PdPtSi2 (Pmn2_1): setting the volume per atom by way of the biaxial strain in the (010) plane

Using r2SCAN in VASP, we look for the biaxial strain in the (010) plane that brings the volume per atom of PdPtSi2 (Pmn2_1) to 15.149 Å³, within 0.030 Å³. We're limited here, because the only settings available for a run are -1, 0, +1 and +2 %.

First we try 0 %. That gives 14.947 Å³. The value so far is too low, and since stretching a crystal usually gives it more volume, the next setting to try is +2 %, which gives 15.320 Å³. Drawing a straight line through the last two points puts the target near +1.1 %, so we go to +1 %, the closest available setting, and get 15.128 Å³. This lands close enough to 15.149 Å³, so we are done after three runs.

If you want the whole sequence at a glance, every run so far is in the table below, in the order it was made.

| strain (%) | volume per atom (Å³) |
|---|---|
| 0 | 14.947 |
| 2 | 15.320 |
| 1 | 15.128 |